Picking out one of the crystals that contain nitrogen by its density of states near the Fermi level

Using SIESTA 5.4.2 with RPBE, I went through 11 crystals that contain nitrogen one at a time to find one with a density of states near the Fermi level of 0.32 states/eV per atom, within 0.01 states/eV per atom. Before these calculations, the structures had been relaxed with r2SCAN.

Here is the known mean atomic mass for every candidate:

```
candidate         mean atomic mass (u)
Zr3WN4 (P-6m2)                   64.19
Zr3MoN4 (P-6m2)                  53.21
RuMo3N4 (P-6m2)                  55.62
TaN (NiAs type)                  97.48
Zr3RuN4 (P-6m2)                  53.85
NbMo3N4 (P-6m2)                  54.60
TaNb2N3 (I4/mmm)                 68.13
TaMo3N4 (P-6m2)                  65.60
TaNbN2 (C2/m)                    75.47
Zr3NbN4 (P-6m2)                  52.83
TaNbCN (P3m1)                    74.97
```

Past results on crystals that contain nitrogen point one way. A higher mean atomic mass usually comes with a lower density of states near the Fermi level, and that helps decide what to try.

I started with TaMo3N4, which gives a density of states near the Fermi level of 0.34 states/eV per atom.

The result is above the target, so the next candidate should have a higher mean atomic mass. TaNb2N3 has 68.13 u and comes out at 0.45 states/eV per atom.

Against the rule of thumb, TaNb2N3 moved away from the target. Mean atomic mass is a guide, not the whole story. Since we are above the target, the next candidate should have a higher mean atomic mass. We choose TaNbN2, whose mean atomic mass is 75.47 u, and get 0.32 states/eV per atom.

So this crystal is the one, and no further candidates need checking.